# Which biaxial strain in the (0001) plane sets the strain normal to the plane of Pb3TeSe2 (P-3m1) to a given value

For Pb3TeSe2 (P-3m1), I searched for the biaxial strain in the (0001) plane that gives a strain normal to the plane of -1.67 % within 0.20 %, using PBEsol in CP2K. There are no runs outside -1.5, -0.75, +0.75 and +1.5 %, so intermediate settings cannot be checked.

Starting at +0.75 % gives -0.78 %.

The last value is too high, and a crystal that is stretched in a plane usually gets thinner across it. The next setting is therefore +1.5 %, with a result of -1.57 %.

The target was -1.67 %, and this result is within the tolerance, which ends the search.